We set out to find which of 11 crystals of space group C2/m has an effective hole mass of 4.197 mₑ, within 0.100 mₑ, calculating the effective hole mass with PBEsol in the unnamed plane-wave code for one candidate at a time. The band gap of each candidate is known from earlier calculations and is listed in the table below.

```
candidate	band gap (eV)
Ca2Ti2MnO8	1.8
Mg2ZnHg3O6	1.5
AlGaO3	3.3
Sc2Al3GaN6	1.6
Y2Si2S7	1.3
Ba3MoO6	2.0
SrCaO4	2.9
SiGe3O8	2.2
Sc4GaN5	0.3
Mg6Se5S	1.9
Mg2V2O7	2.5
```

Since earlier work on crystals of space group C2/m found that a larger band gap usually accompanies a larger effective hole mass, the candidates were chosen with this in mind.

Our starting point was Mg2ZnHg3O6, for which the calculation gave 1.689 mₑ. With the value below the target, we moved to SrCaO4, whose band gap of 2.9 eV is larger, and found 1.288 mₑ. Against our expectation, SrCaO4 took us further from the target, which shows that the band gap is not the only factor involved. The search went on nonetheless. As that fell short of the target, AlGaO3 followed, a crystal with a larger band gap (3.3 eV), and it gave 4.165 mₑ. That matches the target of 4.197 mₑ, and the search was complete.